Among 11 germanium-doped crystals, I searched for one with a substitution energy of 3.644 eV, within 0.200 eV. The calculations used PBEsol in VASP, one candidate per run.

Earlier calculations give the distance to the site's neighbours of each candidate. Here they are:

| candidate | crystal structure | defect | mean distance to neighbours (Å) |
|---|---|---|---|
| ScTaSi2O8 | I-4m2 | Ge-doped, cell of 36 atoms | 1.7285 |
| AlInCdO4 | R3m | Ge-doped, cell of 28 atoms | 1.8823 |
| Mg2SiSnN4 | C2 | Ge-doped, cell of 32 atoms | 1.8727 |
| Al2O3 | R-3c | Ge-doped, cell of 40 atoms | 2.0592 |
| Si3N4 | P31c | Ge-doped, cell of 28 atoms | 2.2454 |
| Be4NiSi | F-43m | Ge-doped, cell of 48 atoms | 2.5361 |
| CaCuP | P6_3/mmc | Ge-doped, cell of 24 atoms | 2.3611 |
| Al3Cu2Ir | Cmmm | Ge-doped, cell of 24 atoms | 2.7702 |
| ZnAg2SnS4 | I-4 | Ge-doped, cell of 32 atoms | 2.2538 |
| MnCuSb | I-4m2 | Ge-doped, cell of 24 atoms | 2.4989 |
| Al3Cu | P-3m1 | Ge-doped, cell of 36 atoms | 2.7807 |

Earlier results for germanium-doped crystals show that those with a larger distance to the site's neighbours mostly have a lower substitution energy. I used that to choose among the candidates. Ge-doped Al3Cu2Ir came first. Its substitution energy is 1.464 eV. Too low, so I picked Ge-doped MnCuSb, whose distance to the site's neighbours is smaller at 2.4989 Å. Its result is 0.075 eV. The rule of thumb doesn't hold for Ge-doped MnCuSb. Its result moved away from the target, so distance to the site's neighbours is not the whole story. Next comes Ge-doped AlInCdO4, chosen for its smaller distance to the site's neighbours of 1.8823 Å because the last result was too low, and it yields 3.710 eV. That settles it, after three runs in total.